We want to find, among 12 films that contain zinc, one with a work function of 4.050 eV (within 0.070 eV). Each candidate is calculated in turn using PBEsol in VASP.

For each candidate we already have the mean nearest-neighbour distance from earlier calculations:

| candidate | crystal structure | film | mean nearest-neighbour distance (Å) |
|---|---|---|---|
| ZnNiGeSn(10-10) | – | 7 Å, Ge at the surface | 2.4480 |
| ZnGa2Au3(001) | – | 9 Å, Zn at the surface | 2.5675 |
| ZnNi2Cu(110) | Heusler | 6.0 Å | 2.4042 |
| Zr4ZnPt(100) | C2/m | 5.4 Å | 2.7534 |
| ZnNiS4(010) | P2_1/c | 8.6 Å | 2.1666 |
| Mg2ZnPd(110) | P4/mmm | 6.8 Å | 2.7121 |
| ZnSiP2(11-20) | P3m1 | 5.6 Å | 2.2271 |
| Zn2SnPb3Te6(110) | – | 10 Å, Zn at the surface | 3.0262 |
| Mg10Zn3Cd2O15(100) | – | 13 Å, Cd at the surface | 2.0672 |
| ZnCoTe2(10-10) | P-3m1 | 3.6 Å | 2.5559 |
| CaHfZnIr(110) | F-43m | 7.0 Å | 2.7280 |
| EuZn2AsP(11-20) | P3m1 | 6.1 Å | 2.5019 |

Earlier results show that, for films that contain zinc, those with a larger mean nearest-neighbour distance mostly have a smaller work function. The choice of candidates follows this.

For the first calculation I took ZnNi2Cu(110). The result is 4.957 eV.

The value is above the target. A crystal with a larger mean nearest-neighbour distance is needed, so I took Zr4ZnPt(100) (mean nearest-neighbour distance of 2.7534 Å), and it gives 3.743 eV.

A linear estimate based on the last two results points to a mean nearest-neighbour distance of around 2.6651 Å. I took Mg2ZnPd(110), whose mean nearest-neighbour distance of 2.7121 Å is closest, and got 4.080 eV.

So this is the one, and the search ends after three runs.